The question to be answered is at which pressure the minimum direct gap of KNbO3 (R3m) reaches 2.767 eV, within 0.010 eV. It is answered by calculations with PBE in Elk. The crystal structures had been relaxed with PBEsol before these calculations were made. Calculations can be carried out at the following settings only: 0, 2, 4 and 6 GPa.

At 2 GPa, the calculation yields 2.938 eV. A value above the target is obtained, and a second point is needed to see the trend. At 6 GPa, the result is 2.768 eV. This is within the tolerance, and the search is ended.